Among 11 crystals that contain carbon, we searched for one with a density of 10.4 g/cm³ to within 0.4 g/cm³. Each candidate was calculated in turn with r2SCAN as implemented in the unnamed plane-wave code.

The following table lists the mean atomic mass, which is known for every candidate.

| candidate | structure | mean atomic mass (u) |
|---|---|---|
| Hf4CN2 | I4/mmm | 107.71 |
| AlWC2 | P-6m2 | 58.71 |
| HfTaNb2C4 | I-4m2 | 74.16 |
| ZrVSiC | P4/mmm | 45.57 |
| Ta2NbCN2 | Pm | 82.47 |
| Ta2NbMoC3 | Pm | 83.83 |
| Mg2Sc6C | Fm-3m | 36.71 |
| Hf3CN2 | Immm | 95.92 |
| BaC2 | C2/m | 53.78 |
| Ti2SiC | R-3m | 33.96 |
| Ta2Ge2SnC | I-4m2 | 106.31 |

Among crystals that contain carbon, a higher mean atomic mass mostly goes with a higher density, according to earlier results. We use this to guide the search. We started with AlWC2, which gave 8.5 g/cm³. To raise the result, the next candidate needed a higher mean atomic mass. HfTaNb2C4, with 74.16 u, gave 10.7 g/cm³. It is therefore the crystal that was looked for. The search required two runs.